Using revPBE+D3(BJ) in SIESTA, we went through 13 crystals that contain oxygen one candidate at a time, looking for one with a band gap of 4.194 eV, within 0.200 eV. Structural relaxation was carried out separately, with PBEsol, ahead of these calculations.

The mean atomic mass of each candidate is already available, as the following table shows.

```
candidate	mean atomic mass (u)
LiAlO2 (P4_12_12)	16.48
SiO2 (P6_3/mmc)	20.03
MgZn4Cd3O8 (P3m1)	46.94
LaGaO3 (R-3c)	51.33
Si3CO8 (Cmmm)	18.69
ZnAl2O4 (spinel)	26.19
SiGeO4 (P2_1)	27.45
MgGeO3 (C2/m)	28.99
Mg4ZnO5 (I4/mmm)	24.26
Ge3CO8 (Cmmm)	29.82
Si2GeO6 (C222)	24.98
Bi4PIO4 (C2/m)	105.78
Sn3CO8 (Cmmm)	41.34
```

Earlier results for crystals that contain oxygen show that those with a higher mean atomic mass mostly have a smaller band gap, and we use this to guide the choice among them.

For Sn3CO8, the first candidate, we obtain 0.000 eV.

The value lies below the target, so we move to LiAlO2, whose lower mean atomic mass of 16.48 u should help. It gives 4.817 eV.

Following a straight line through the previous two results, the target lies at a mean atomic mass of about 19.70 u. We therefore take SiO2, whose mean atomic mass of 20.03 u is closest among the rest, and obtain 6.348 eV.

Contrary to the rule of thumb, SiO2 takes us further from the target. The mean atomic mass evidently does not decide everything, and the search goes on. To bring the result down, we pick a crystal with a higher mean atomic mass, namely MgGeO3 (28.99 u), and obtain 2.943 eV.

A linear estimate from the two latest results points to a mean atomic mass around 25.70 u, and ZnAl2O4 (26.19 u) is the nearest candidate still left. It gives 4.225 eV.

The result falls within the tolerance, so this is the crystal the search was after.